We look for the biaxial strain in the (001) plane that gives AlGaPN (Cm) a volume per atom of 15.267 Å³, within 0.030 Å³. Each run is a PBEsol calculation in VASP 6.6.1. The available settings are -1.6, -0.8, 0, +0.8 and +1.6 %. No other values can be used.

At 0 %, the first run gives 15.023 Å³. With +1.6 % we get 15.279 Å³. We chose this setting because the last value was too low and stretching a crystal usually gives it more volume.

This is close enough to 15.267 Å³. We stop after two runs. Between the runs, interpolation gives exactly 15.267 Å³ at about +1.525 %.